Finding the pressure that gives AlIn4Sb5 (Imm2) a specified volume per atom

For AlIn4Sb5 (Imm2), the pressure is sought at which the volume per atom equals 33.5 Å³ within a tolerance of 0.1 Å³. The calculations are done with PBEsol in VASP. Runs are possible at 0, 0.5, 1, 1.5 and 2 GPa, and at no intermediate or other setting.

The first run, at 1 GPa, gives 32.8 Å³. With the value too low, the choice of the next setting follows from physics: pressure lowers the volume per atom. The run at 0 GPa gives 33.5 Å³. The result agrees with the target of 33.5 Å³ within the tolerance, so the search is complete after two runs.